A maximum zone-centre phonon frequency without LO shift of 533 cm⁻¹, within 20 cm⁻¹, is sought among 13 crystals that contain oxygen. For this purpose, the candidates are calculated individually with VASP 6.6.1 at the PBEsol level. Earlier calculations provide the mean nearest-neighbour distance of every candidate, as summarised in the table below.

```
candidate         mean nearest-neighbour distance (Å)
YTaO4 (P-4m2)                                  2.0973
Ba2LaVO6 (C2/m)                                2.1080
GaBiTeO6 (P312)                                1.9975
CsLuC2O6 (C2/c)                                1.5474
Ba2HfO4 (I4/mmm)                               2.2431
CdSi2SnO6 (C2/c)                               1.7565
MgZnW2O8 (P2)                                  1.8811
PbTiO3 (Amm2)                                  1.9875
CuO (P4_2/mmc)                                 1.9303
ZrTiSn2O6 (P4mm)                               2.0246
YGa2InO6 (P-3m1)                               1.9920
GeO2 (C222_1)                                  1.7387
YIn2BiO6 (P-3m1)                               2.1578
```

Among crystals that contain oxygen, earlier results indicate that the maximum zone-centre phonon frequency without LO shift is mostly lower where the mean nearest-neighbour distance is larger. This trend was used in selecting candidates.

1. A first calculation is performed for PbTiO3 and yields a maximum zone-centre phonon frequency without LO shift of 577 cm⁻¹.
2. This result is too high, so a crystal with a larger mean nearest-neighbour distance is taken next: ZrTiSn2O6, with a mean nearest-neighbour distance of 2.0246 Å. It gives 826 cm⁻¹.
3. Against the expected tendency, ZrTiSn2O6 gives a value further from the target, so the mean nearest-neighbour distance cannot be the sole criterion. Further calculations are performed. Since the value is too high, the search moves to a larger mean nearest-neighbour distance. For Ba2HfO4, with 2.2431 Å, 544 cm⁻¹ is obtained.

This is within the tolerance of the target, 533 cm⁻¹, and this crystal is therefore identified as the one sought. The search ended after three runs.